We determine, with PBEsol in the unnamed plane-wave code, the biaxial strain in the (11-20) plane at which Ga2AsP (R3m) attains a density of 4.87 g/cm³ to within 0.01 g/cm³. The accessible settings are restricted to -1.5, -0.75, 0, +0.75 and +1.5 %.

A first calculation at 0 % yields 4.77 g/cm³. With the value too low, the next step follows from physics: stretching a crystal usually lowers its density. Hence -1.5 %, giving 4.88 g/cm³. This satisfies the tolerance, and the search is complete after two runs.